Strain along [0001] under uniaxial stress needed for a target basal-plane Drude plasma energy of PdTe (NiAs type)

The question is at which strain along [0001] under uniaxial stress the basal-plane Drude plasma energy of PdTe (NiAs type) comes to 5.73 eV, within 0.02 eV. The runs use PBEsol in the unnamed code. Only the settings -3.6, -2.4, -1.2 and 0 % can be computed.

First run at 0 %. Result: 5.44 eV. The value from the first run is too low. That run used an extreme setting, so only one direction is left. We take -2.4 % next. The result is 5.73 eV. This is within the tolerance. The search ends.